The task is to find the biaxial strain in the (0001) plane at which ZnCuSe2 (R3m) has an in-plane stress of -1.7 GPa. A deviation of 0.2 GPa is allowed. Each run uses PET-OMat-S in UPET 0.3.1. The runs are limited to -2, -1, +1 and +2 %.

The first run is at +1 %. It gives 1.0 GPa.
So far the result is too high. Since more stretching needs more tensile stress, we move to -2 %. The result is -1.7 GPa.
This result matches -1.7 GPa within the tolerance. So the search is complete.